This search addresses the biaxial strain in the (100) plane at which WMo (Cmmm) attains a density of 14.932 g/cm³ (tolerance 0.030 g/cm³), using CP2K at the PBE level. The search was confined to the discrete settings -3, -2, -1 and 0 %.

The search is started at 0 %, where 14.549 g/cm³ is obtained.

Because stretching a crystal usually lowers its density and the current value was too low, −2 % was chosen for the next run, giving 14.928 g/cm³.

The target of 14.932 g/cm³ is thus met at −2 %, with 14.928 g/cm³, after two runs.